**Crystals that contain bismuth: selection by longitudinal speed of sound**

Candidates: 12 crystals that contain bismuth. Target longitudinal speed of sound 2.621 km/s ± 0.100 km/s. One calculation per candidate, SevenNet-l3i5, SevenNet 0.13.0. Known mean atomic mass for all candidates:

```
candidate  structure  mean atomic mass (u)
SnPbBi2O6        R-3                    84
KBiO2           R-3m                    70
YCd4BiO4      P4/mmm                    81
Ti2RuBiO6         R3                    50
NbBiO5            Cc                    55
GaBiO4        P3_121                    57
Ca2TaBiO6     P2_1/c                    57
AlIn3Bi4       P-43m                   151
LaGa2BiO6     P4/mmm                    58
TiAlBi2O6     P4/mmm                    59
Ga5BiSb4         R3m                   104
Al3BiO6           Cm                    39
```

Guide for the search: in earlier results for crystals that contain bismuth, longitudinal speed of sound mostly falls as mean atomic mass rises, a higher mean atomic mass going with a lower longitudinal speed of sound.

First candidate: SnPbBi2O6. Longitudinal speed of sound: 3.500 km/s. Above target. The next candidate, Ga5BiSb4, has a higher mean atomic mass of 104 u and returns 2.812 km/s. Too high, so the search moves to a higher mean atomic mass. AlIn3Bi4, with 151 u, gives 2.630 km/s. That meets the target of 2.621 km/s, so this crystal is the one looked for. Stopped after three runs.